# Finding the biaxial strain in the (10-10) plane at which MgZnSi2O6 (R3) reaches a given density

For MgZnSi2O6 (R3), the density depends on the biaxial strain in the (10-10) plane. Using MACE-MPA-0 in MACE 0.3.16, we search for the biaxial strain in the (10-10) plane that gives 4.310 g/cm³, within 0.005 g/cm³. Consider only 0, +0.5, +1 and +1.5 %, since runs at any other setting are not possible here.

A first calculation at 0 % gives 4.375 g/cm³. The value so far is too high. Since stretching a crystal usually lowers its density, the next setting is +1 %. It gives 4.312 g/cm³. The value is accepted. In total, two runs were made.